Which of 9 crystals that contain antimony has a minimum direct gap of 0.43 eV, within 0.05 eV? Each candidate is calculated in turn. The calculations use optB86b-vdW in VASP 6.6.1. The crystal structures were relaxed beforehand with PBEsol.

The mean atomic mass needs no calculation here. The known values are listed below.

| candidate | structure | mean atomic mass (u) |
|---|---|---|
| Al2InSb3 | P3m1 | 89 |
| Ca4SbBr2N | I-4m2 | 57 |
| Al2Ga3Sb3As2 | Imm2 | 78 |
| K2NbSbO6 | Pmm2 | 39 |
| CoSb3 | Im-3 | 106 |
| AlSb | zinc blende | 74 |
| NaSbTe2 | P3m1 | 100 |
| TaSbO5 | I4mm | 55 |
| InAlSb2 | P-4m2 | 96 |

Among crystals that contain antimony, a higher mean atomic mass mostly goes with a smaller minimum direct gap. Earlier results show this. The choice of candidate follows from it.

The search starts with InAlSb2. The result is 0.50 eV. This lies above the target. The search moves to a higher mean atomic mass. The candidate is NaSbTe2 (100 u), and it gives 0.44 eV. The match is found. The search ends here, after two runs.